It is to be found which of 12 crystals of space group Immm reaches a density of 7.4 g/cm³ to within 0.2 g/cm³. For this, PBE calculations in the unnamed code are run on one candidate at a time.

For all candidates, the mean atomic mass is known in advance. The values are given in the following table.

```
candidate,mean atomic mass (u)
B3As5,50.9
TaCl3F,61.3
Sb,121.8
In3SbTe2,120.2
MnSiO,33.0
Si4N,25.3
KAs2,63.0
Yb2Be2SiS2,65.2
Zn3SnN2,57.1
BaZrO3,55.3
GaB2,30.4
Bi,209.0
```

For crystals of space group Immm, it is known from earlier results that a higher mean atomic mass mostly goes with a higher density. Candidates are chosen with this in mind. A first calculation was made for BaZrO3, giving 5.4 g/cm³. Since the result was too low, In3SbTe2 was chosen next for its higher mean atomic mass of 120.2 u. A value of 6.6 g/cm³ was obtained. The value is too low. The search moves to a higher mean atomic mass. For Sb, with 121.8 u, the result is 7.4 g/cm³. This is the crystal that was looked for, and no further candidates are examined. In total, three runs were required.